Calculations with PET-MAD-S 1.6 in UPET 0.3.1 are used to find a suitable thickness of a film with (110) faces for TiRu2Si (Heusler). The target is a mean nearest-neighbour distance of 2.5158 Å. The tolerance is 0.0010 Å. Only the settings 6.3, 10.5, 14.7 and 18.9 Å are available for runs.

The search starts at 10.5 Å. The result is 2.5250 Å. The first value exceeds the target. To find the direction, a second run is made at 14.7 Å. Its result is 2.5349 Å. The last step increased the distance to the target. The next setting, 6.3 Å, lies on the other side. The calculation gives 2.5162 Å. The result matches the target of 2.5158 Å within the tolerance. No further runs are needed.

All runs from this workflow are collected in the following table. They appear in the order of execution.

| thickness (Å) | mean nearest-neighbour distance (Å) |
|---|---|
| 10.5 | 2.5250 |
| 14.7 | 2.5349 |
| 6.3 | 2.5162 |